**Search among crystals of four elements for a given median optical transition energy**

I searched 12 crystals of four elements for a median optical transition energy of 8.696 eV within 0.300 eV. The median optical transition energy of each candidate was computed individually with HSE06 in VASP.

Earlier calculations provide the following values of the minimum direct gap for the candidates.

| candidate | structure | minimum direct gap (eV) |
|---|---|---|
| MgBe3Ge4P8 | C2 | 1.9 |
| Mg2GaAgS4 | I-42m | 3.4 |
| Mg2SiSnAs4 | I-4 | 1.9 |
| Sr2ZrSnO6 | P4/mmm | 4.8 |
| AlGaCu2Se4 | I-4 | 1.8 |
| La2AlGaO6 | R-3 | 6.0 |
| CdCu2SiTe4 | I-42m | 1.3 |
| ZrSnPb2O6 | P4/mmm | 3.6 |
| Ba2HfTiO6 | P4/mmm | 3.5 |
| MgGe2SeS2 | I4/mmm | 0.9 |
| AlGaAg2Se4 | I-4 | 1.9 |
| ScAg2SbS4 | P2/m | 1.6 |

The choice was guided by earlier results for crystals of four elements, in which a larger minimum direct gap mostly came with a higher median optical transition energy.

A first calculation for Sr2ZrSnO6 gave 10.779 eV. With the result too high, a smaller minimum direct gap was called for, and Ba2HfTiO6 (3.5 eV) came next, giving 9.873 eV. I estimated the required minimum direct gap at about 1.8 eV with a straight line through the last two points. AlGaCu2Se4, at 1.8 eV, was the closest match left and gave 6.224 eV. A straight line through the last two results put the target at a minimum direct gap of about 3.0 eV. Of the remaining candidates, Mg2GaAgS4 came nearest (3.4 eV) and gave 7.851 eV. I found no crystal that meets the target of 8.696 eV. Judging by the values obtained and by the rule used to choose candidates, the sought crystal would have a minimum direct gap from 3.4 eV to 3.5 eV. None of the candidates not yet computed lies in this interval. Of those computed, Mg2GaAgS4 came closest, with 7.851 eV.